In this section I look among 11 films that contain chlorine for one whose electron affinity is 5.41 eV, to within 0.10 eV. Each candidate was calculated in turn with PBE, using Quantum ESPRESSO. I begin with the band gap of the candidates, known from earlier calculations and given in the table below.

| candidate | crystal structure | film | band gap (eV) |
|---|---|---|---|
| BaCSNCl(010) | P2_1/m | 4.6 Å | 4.2 |
| Li4BrCl3(11-20) | R-3m | 9.3 Å | 4.6 |
| CsRbClF(110) | P4mm | 9.5 Å | 4.5 |
| KAlClF3(100) | – | 7 Å, Cl at the surface | 5.1 |
| Cd2P3Cl(001) | C2/c | 11.3 Å | 0.2 |
| Sr3H4Cl2(111) | – | 10 Å, Cl at the surface | 2.1 |
| CuCl(11-20) | wurtzite | 3.8 Å | 1.6 |
| Cs2PbCl6(111) | Fm-3m | 12.5 Å | 1.5 |
| K3BrCl2(001) | Immm | 20.7 Å | 4.2 |
| Ca2ClF3(11-20) | R3m | 3.9 Å | 5.3 |
| GaAgSbCl(11-20) | R3m | 4.4 Å | 2.1 |

My choice is guided by earlier results for films that contain chlorine, in which those with a larger band gap mostly show a smaller electron affinity.

For Li4BrCl3(11-20), the first candidate, I obtain 1.78 eV.

As the value is too low, I went on to Cs2PbCl6(111), whose band gap of 1.5 eV is smaller. The calculation gives 5.44 eV.

That matches the target of 5.41 eV, and the search among the crystals is complete.